## Matching the mean nearest-neighbour distance of In8AsN7 (Cm) to a target through the biaxial strain in the (100) plane

Question: which biaxial strain in the (100) plane gives In8AsN7 (Cm) a mean nearest-neighbour distance of 2.1894 Å, to within 0.0010 Å? Runs with UPET 0.3.1 at the PET-MAD-S 1.6 level settle it. No setting other than -1, 0, +1 and +2 % can be run.

A first calculation at 0 % yields 2.1860 Å. The current value is too low. Stretching a crystal usually moves its atoms apart, so +2 % is the next choice, and it gives 2.1961 Å. From a straight line through the last two runs, the estimate is +0.7 %. The run at +1 %, nearest to it, gives 2.1919 Å. Between the neighbouring settings 0 % and +1 % the result passes 2.1894 Å, but neither lies within tolerance. The best available is +1 %, giving 2.1919 Å. A linear estimate places the target at about +0.6 %.